### The ionisation energy of Al2GaSb2As (Imm2) as a function of thickness of a film with (100) faces

To establish the thickness of a film with (100) faces that gives Al2GaSb2As (Imm2) an ionisation energy of 5.276 eV, within 0.010 eV, a series of HSE06@PBE calculations is run in GPAW 26.7.0. The geometries were not optimized with the present method. They had been relaxed with r2SCAN in advance. Calculations are available only at 4.3, 6.4, 8.6 and 10.7 Å.

A first calculation at 4.3 Å yields 5.577 eV.

A value that is too high at the very edge of the range leaves only one direction open. Accordingly, 6.4 Å is tried next, with a result of 5.336 eV.

Since the previous step went the right way but fell short, the next setting lies further on, at 10.7 Å. It gives 5.242 eV.

As the target falls between the values obtained at 6.4 Å and 10.7 Å, an intermediate run is made at 8.6 Å. The result is 5.269 eV.

This is within the tolerance of the target, and the search ends here.